We look among 11 films that contain rhenium for one with a surface energy of 1.80 J/m², within 0.10 J/m². Each candidate is calculated separately with PBE in Quantum ESPRESSO 7.5.

From earlier calculations we have the following values of mean nearest-neighbour distance for the candidates.

```
candidate       crystal structure    film  mean nearest-neighbour distance (Å)
NbReSi4(100)                 C2/m  15.8 Å                               2.5470
RhRe(110)                  P4/mmm   5.7 Å                               2.6472
ReW4(100)                    C2/m  12.9 Å                               2.6302
ReP3(001)                    Pnma  10.3 Å                               2.2640
Sr2CoReO6(100)               I4/m   8.4 Å                               1.9838
Ta2RuRe(110)              Heusler   9.0 Å                               2.6864
RuRe(10-10)                 P-3m1   4.8 Å                               2.6180
ReTeS(001)                  F-43m   5.1 Å                               2.4670
ReWB(110)                    Fmmm   8.1 Å                               2.2724
ZrRe2(10-10)             P6_3/mmc  13.7 Å                               2.7226
Ni4ReMo(100)                 C2/m   7.6 Å                               2.5117
```

Among films that contain rhenium, a larger mean nearest-neighbour distance has so far mostly gone with a higher surface energy. This guides the choice of the next candidate. The first candidate is Ni4ReMo(100), and its surface energy comes out as 2.47 J/m². The value exceeds the target, so ReWB(110), with a smaller mean nearest-neighbour distance of 2.2724 Å, comes next and gives 3.16 J/m². The value for ReWB(110) departs from the target, contrary to the guide. The mean nearest-neighbour distance is evidently not the only thing that matters, so we keep searching. Since the result exceeds the target, the next candidate should have a smaller mean nearest-neighbour distance. This is Sr2CoReO6(100) (1.9838 Å), which gives 0.88 J/m². With the value too low, the next choice is ReP3(001), which has a larger mean nearest-neighbour distance of 2.2640 Å and gives 1.83 J/m². This crystal matches the target of 1.80 J/m², and the search ends after four runs.